We want the biaxial strain in the (110) plane that brings the volume per atom of Sn5Te3SeS (I4mm) to 31.486 Å³. A deviation of up to 0.040 Å³ is accepted. The runs use CHGNet 0.3.0, in the chgnet package. Bear in mind that the runs are limited to 0, +1, +2 and +3 %.

To begin, we take 0 %. This yields 30.944 Å³.

So far the value is too low. Since stretching a crystal usually gives it more volume, the search moves to +1 %. The result is 31.183 Å³.

A straight line through the last two runs reaches the target at about +2.3 %. The nearest setting available is +2 %. It gives 31.487 Å³.

This is within the tolerance, so the search ends.